### Finding the biaxial strain in the (001) plane at which VBe12 (I4/mmm) reaches a wanted density

Using GPAW 26.7.0 with PBEsol, we search for the biaxial strain in the (001) plane at which the density of VBe12 (I4/mmm) equals 2.405 g/cm³, allowing 0.004 g/cm³. Runs can be performed at -1, -0.5, 0, +0.5 and +1 %, but not at any intermediate setting.

Starting at 0 %, we obtain 2.445 g/cm³. Because stretching a crystal usually lowers its density, a value that is too high points toward +1 %. That run gives 2.403 g/cm³. This lies within the tolerance, which completes the search.